Sought is the crystal among 12 crystals that contain gallium with a band gap of 1.3 eV, within 0.1 eV. The band gap is calculated one candidate at a time with PBE+D3(BJ) in ABINIT. The calculations were based on structures previously relaxed with PBE.

The mean atomic mass, already known for each candidate, is listed below.

\begin{tabular}{lrr}
\hline
candidate & structure & mean atomic mass (u) \\
\hline
AlGa2In3N6 & P31m & 49.6 \\
GaAlAs2 & P3m1 & 61.6 \\
Al2GaIn3N6 & P31m & 46.0 \\
GaInN2 & P3m1 & 53.1 \\
Al4GaInN6 & Cm & 31.4 \\
Ga5InN6 & Cm & 45.6 \\
GaAlSb2 & P3m1 & 85.1 \\
Ga4BiP3 & Amm2 & 72.6 \\
Ga5BiSb4 & R3m & 104.5 \\
Al3Ga2InP6 & P31m & 43.4 \\
Ga2AsP & R3m & 61.3 \\
Al2GaInP4 & Pm & 45.3 \\
\hline
\end{tabular}

In choosing among the candidates, use is made of the observation that, for crystals that contain gallium, a higher mean atomic mass mostly goes with a smaller band gap.

The first candidate is Al4GaInN6, with a band gap of 2.3 eV.

This is too high, so a crystal with a higher mean atomic mass is taken next: Ga2AsP, with 61.3 u. It gives 0.7 eV.

From a straight line through the two latest results, a mean atomic mass of about 50.1 u is expected. Of the remaining crystals, AlGa2In3N6 (49.6 u) is nearest, giving 0.5 eV.

Contrary to the rule of thumb, AlGa2In3N6 lies further from the target, which shows that the mean atomic mass alone does not decide. The search goes on. Since the value is too low, Al3Ga2InP6 is calculated next for its lower mean atomic mass of 43.4 u. The result is 1.6 eV.

The linear estimate based on the last two results is a mean atomic mass of 45.1 u. Al2GaInP4, with 45.3 u, is the closest candidate left, and 1.3 eV is obtained.

This crystal is therefore the one that was sought, and the search ends.